Tuning the lattice parameter a of BaSrZr2O6 (P4/mmm) by pressure

For BaSrZr2O6 (P4/mmm), the question is which pressure gives a lattice parameter a of 4.100 Å within 0.004 Å. Each run is a rigid-ion Morse calculation in LAMMPS 22 Jul 2025. Calculations are available only at 0, 3, 6 and 12 GPa.

At 3 GPa, the starting point, the result is 4.155 Å.

The value so far is too high. Since pressure usually shortens the lattice parameters, the next run uses 6 GPa, which gives 4.135 Å.

By linear estimate from the last two runs, the target lies near 11.2 GPa. The run at 12 GPa, the closest setting available, gives 4.099 Å.

The setting 12 GPa meets the target, giving 4.099 Å.

Below is a list of all runs, in the order in which they were made.

| pressure (GPa) | a (Å) |
|---|---|
| 3 | 4.155 |
| 6 | 4.135 |
| 12 | 4.099 |